The task is to determine at which biaxial strain in the (001) plane the band gap of SiGeO4 (P2_1/c) comes to 4.984 eV within 0.020 eV. Each run is an HSE06@PBE calculation in GPAW 26.7.0. The calculations were done on structures relaxed beforehand with a separate method, r2SCAN. Only the settings 0, +0.75, +1.5 and +2.25 % are open to calculation, so the search proceeds over this list alone.

Starting at 0 %, we find 5.100 eV.

The first run sat at the very edge of the available settings, and its value came out too high. That leaves only one direction in which to move, so the next run uses +0.75 %. The result is 4.980 eV.

This is within the tolerance of the target, so the search ends here.